# Mean nearest-neighbour distance among crystals that contain bismuth

For 13 crystals that contain bismuth, the mean nearest-neighbour distance is not yet known. The crystal that reaches 2.97 Å, within 0.04 Å, is located by calculating the candidates successively with PBE in VASP.

The candidates, together with their known mean atomic mass, are as follows:

```
candidate     structure  mean atomic mass (u)
GePbBi2            P3m1                 174.4
B2BiAs            P-4m2                  76.4
Pb4Bi2O9          P-3m1                  92.7
Sr2Zr2Bi3Cl3       Amm2                 109.1
LuFeBi2O6            R3                  74.5
TaOsBi2O8           I-4                  76.4
YBi2BrO4         P4/mmm                  81.3
YBi2               Cmce                 169.0
Ba2ZnBiAs          Ima2                 124.8
PtBi2              Pa-3                 204.3
AlGaBi2O6           R-3                  61.1
ScBi          rock salt                 127.0
LaSc2BiO6           R32                  53.4
```

For crystals that contain bismuth, previous results indicate that the mean nearest-neighbour distance is mostly larger where the mean atomic mass is higher. The choice of the next candidate is based on this trend. For LuFeBi2O6, the first candidate, the calculation yields 2.11 Å. Since the value is too low, YBi2 is calculated next, its mean atomic mass (169.0 u) being higher. The result is 3.16 Å. Since the value is too high, ScBi is calculated next, its mean atomic mass (127.0 u) being lower. The result is 3.02 Å. On a linear estimate from the two most recent results, the target corresponds to a mean atomic mass near 112.0 u. The closest remaining candidate is Sr2Zr2Bi3Cl3, at 109.1 u. Its result is 2.87 Å. A straight line through the last two results places the target at a mean atomic mass of about 121.0 u. Of the remaining candidates, Ba2ZnBiAs comes nearest (124.8 u), and it gives 2.97 Å. This crystal therefore meets the requirement, and the search ends.